Which of 10 crystals that contain tungsten has an elastic constant C11 of 326 GPa, within 9 GPa, was determined by calculating the elastic constant C11 of the candidates one by one with SevenNet-0 in SevenNet.

Earlier calculations provide the volume per atom for every candidate. These values are given below.

| candidate | structure | volume per atom (Å³) |
|---|---|---|
| ZrWN2 | P3m1 | 11.0 |
| TaW2C3 | P-6m2 | 11.0 |
| Fe8ReW3 | P3m1 | 12.0 |
| Ag3W | Cu3Au type | 17.6 |
| TiWN | P3m1 | 11.9 |
| Ti2WSi2 | P4/mbm | 15.0 |
| CrW2MoN4 | P-3m1 | 9.9 |
| Ti4W2CN | P-3m1 | 13.3 |
| CoNi3W8 | Pm-3m | 15.9 |
| CoCuW2 | P4/mmm | 13.9 |

For crystals that contain tungsten, earlier results indicate that the elastic constant C11 is mostly lower when the volume per atom is larger. This relation was applied in selecting the candidates.

Initially, ZrWN2 was calculated, and its elastic constant C11 was found to be 428 GPa.

The value being above the target, the next candidate was Ti4W2CN, which has a larger volume per atom (13.3 Å³). It gave 327 GPa.

With this value, the crystal sought was found, and no further candidates were examined.